Calculations with PySCF at the LDA level are used to find the biaxial strain in the (0001) plane at which Mo2TeSe3 (P3m1) has a minimum direct gap of 1.24 eV ± 0.01 eV. The calculations use structures previously relaxed with PBE+D3(BJ). Calculations are available only at -1, -0.5, 0, +0.5 and +1 %.

The first run, at 0 %, gives 1.14 eV. Since the result falls short of the target and one run cannot show the trend, +0.5 % is tried next. Result: 1.09 eV.

The last two runs, joined by a straight line, give an estimate of −1.00 %. At −1 %, the nearest setting available, the result is 1.25 eV. The result matches 1.24 eV within the tolerance. The search ends after three runs.